## Locating a crystal of required density of states near the Fermi level among films that contain rhodium

Among 8 films that contain rhodium we look for a crystal whose density of states near the Fermi level is 1.522 states/eV per atom to within 0.040 states/eV per atom. Each candidate is calculated separately with PBE, using SIESTA.

The table below gives the mean nearest-neighbour distance of every candidate, taken from earlier calculations.

| candidate | crystal structure | film | mean nearest-neighbour distance (Å) |
|---|---|---|---|
| RhO2(001) | rutile | 7.7 Å | 1.921 |
| RhIrO4(100) | Cmmm | 9.6 Å | 1.960 |
| AlRh(110) | CsCl type | 12.7 Å | 2.560 |
| Rh3W(0001) | P6_3/mmc | 6.5 Å | 2.640 |
| RhRu(11-20) | R-3m | 8.0 Å | 2.581 |
| Al4CuRh(100) | I422 | 6.0 Å | 2.494 |
| MgRh(110) | CsCl type | 4.4 Å | 2.665 |
| PtRh(10-10) | R-3m | 5.5 Å | 2.649 |

Among films that contain rhodium, earlier results show a common trend: the larger the mean nearest-neighbour distance, the higher the density of states near the Fermi level, in most cases. This trend directs the search. The first candidate is AlRh(110). Its density of states near the Fermi level comes out as 0.329 states/eV per atom. The result is below the target. The next candidate should have a larger mean nearest-neighbour distance, and MgRh(110) (mean nearest-neighbour distance 2.665 Å) gives 1.609 states/eV per atom. The last two points, taken on a straight line, give about 2.658 Å as the mean nearest-neighbour distance for the target. The nearest remaining crystal is PtRh(10-10), at 2.649 Å, and it yields 1.975 states/eV per atom. The rule of thumb fails for PtRh(10-10), whose result moved away from the target. The mean nearest-neighbour distance is a guide, not a complete description, and further candidates are needed. A candidate with a smaller mean nearest-neighbour distance should bring the value down. The next one is RhRu(11-20), whose mean nearest-neighbour distance is 2.581 Å, and it gives 1.541 states/eV per atom. This crystal is the one sought, and the search ends.